Finding the share of Br replaced by I that gives LiBr (rock salt) a chosen density

This example asks at which share of Br replaced by I the density of LiBr (rock salt) equals 3.795 g/cm³, to within 0.030 g/cm³. We answer it by calculations in UPET with PET-OMAD-S. Calculations are available only at the following settings: 0, 25, 50, 75 and 100 %.

The first run, at 50 %, gives 3.990 g/cm³. This lies above the target. To learn which way the value moves, we add a run at 0 %, and it gives 3.642 g/cm³.

From a straight line through the two most recent results, the target lies at about 22 %. So the next run is at 25 %, the nearest available setting. It gives 3.816 g/cm³. The result lies within the tolerance, so no further runs are needed.